# Finding the biaxial strain in the (001) plane that gives LiGeBO4 (I-4) the in-plane stress I want

The question is at which biaxial strain in the (001) plane the in-plane stress of LiGeBO4 (I-4) reaches 2.88 GPa, within 0.30 GPa, and SevenNet-0 calculations in SevenNet are used to find it. Keep in mind that the available settings are limited to -2.4, -1.2, +1.2 and +2.4 %.

Starting at +1.2 %, the calculation yields 1.44 GPa.

Because more stretching needs more tensile stress, a result that is too low points toward +2.4 %. Running that setting gives 2.85 GPa. That is within the tolerance of the target, so the search stops here.